The search covers 11 crystals of two elements, looking for an electronic permittivity of 2.55 with a tolerance of 0.20. Each candidate is calculated separately with LDA in VASP.

The table below lists the minimum direct gap of every candidate, taken from earlier calculations.

| candidate | structure | minimum direct gap (eV) |
|---|---|---|
| MgF2 | rutile | 7.1 |
| K2Se | antifluorite | 2.3 |
| Ta2O5 | Cmmm | 2.7 |
| ZrO2 | rutile | 3.6 |
| RbBr | CsCl type | 4.3 |
| SiO2 | P3_221 | 6.1 |
| BSb | zinc blende | 2.8 |
| LiO | P6_3/mmc | 2.2 |
| ZnSe | wurtzite | 1.3 |
| AlP | wurtzite | 2.3 |
| SiO2 | P3_121 | 6.0 |

For crystals of two elements, earlier results link a larger minimum direct gap with a lower electronic permittivity in most cases, which indicates where to look next.

Calculation starts with Ta2O5, whose electronic permittivity comes out at 5.51.

The value is too high, which points to a larger minimum direct gap. The next candidate, RbBr at 4.3 eV, gives 3.17.

This is too high, so a crystal with a larger minimum direct gap is next: SiO2 (P3_121), with 6.0 eV. It gives 2.53.

This is the crystal sought, and the search ends.